Identifying a crystal with a prescribed net spin moment per atom among crystals of space group P-3m1

The goal was to identify which of 11 crystals of space group P-3m1 has a net spin moment per atom of 0.24 μB to within 0.05 μB. For this purpose, the net spin moment per atom was calculated with PBE in VASP 6.6.1, one candidate after another.

The following table gives, for each candidate, the density of states near the Fermi level known from earlier calculations.

\begin{tabular}{lr}
\hline
candidate & DOS within 0.2 eV of the Fermi level (states/eV per atom) \\
\hline
Li2CoNiO4 & 0.49 \\
MnNiTe2 & 0.53 \\
FeNi2Ir & 1.31 \\
ZnCu2SiO4 & 0.33 \\
VMnAs2 & 0.74 \\
FePt2 & 0.79 \\
Fe5Co & 1.41 \\
Fe2Ni3 & 1.14 \\
Co2NiPt3 & 1.53 \\
TiAl3Co2 & 0.87 \\
MnNi2O3 & 0.81 \\
\hline
\end{tabular}

Since earlier results for crystals of space group P-3m1 show that a larger net spin moment per atom is mostly found where the density of states near the Fermi level is higher, the search was directed accordingly.

The first candidate, FeNi2Ir, gives a net spin moment per atom of 1.14 μB.

This is above the target, so we turned to a crystal with a lower density of states near the Fermi level, namely VMnAs2 (0.74 states/eV per atom), which gives 0.86 μB.

As the value lies above the target, the search continued with ZnCu2SiO4, which has a lower density of states near the Fermi level of 0.33 states/eV per atom and gives 0.04 μB.

Going by a linear estimate through the last two results, the target lies at a density of states near the Fermi level near 0.43 states/eV per atom. Among the remaining crystals, Li2CoNiO4 is closest with 0.49 states/eV per atom, and it gives 0.13 μB.

As the value lies below the target, the search continued with MnNiTe2, which has a higher density of states near the Fermi level of 0.53 states/eV per atom and gives 0.84 μB.

The search does not yield a crystal with the desired properties. On the basis of the results already in hand and the rule that directed the choice of candidates, such a crystal would have a density of states near the Fermi level from 0.49 states/eV per atom to 0.53 states/eV per atom, but none of the untried candidates lies in this range. The nearest approach to it came from Li2CoNiO4, with 0.13 μB.